At which biaxial strain in the (010) plane does the volume per atom of PdPtGe (Pm) come to 15.648 Å³, within 0.006 Å³? This is answered with calculations in VASP, using PBE. Calculations are available only at -1.6, -0.8, 0, +0.8 and +1.6 %.

The search starts at 0 %. The result is 15.603 Å³. The last value was too low. It is known that stretching a crystal usually gives it more volume. We therefore try +1.6 %. With this setting the result is 15.652 Å³. The result falls inside the tolerance. The search is complete.